At which pressure does the volume per atom of BaS (rock salt) reach 31.215 Å³, within 0.060 Å³? PBEsol calculations in VASP 6.6.1 answer this. You can run the calculation at 0, 0.5, 1 and 1.5 GPa, but at no other setting.

A first calculation at 0 GPa yields 31.720 Å³. So far the result is too high, and pressure lowers the volume per atom. The search therefore moves to 1 GPa and obtains 31.080 Å³.

The results at 0 GPa and 1 GPa lie on either side of the target. The intermediate setting 0.5 GPa gives 31.391 Å³. The search ends without a match. 0.5 GPa and 1 GPa are adjacent settings whose results bracket 31.215 Å³, but neither is within the tolerance. Closest: 1 GPa, giving 31.080 Å³. A straight line between the two reaches the target near 0.78 GPa.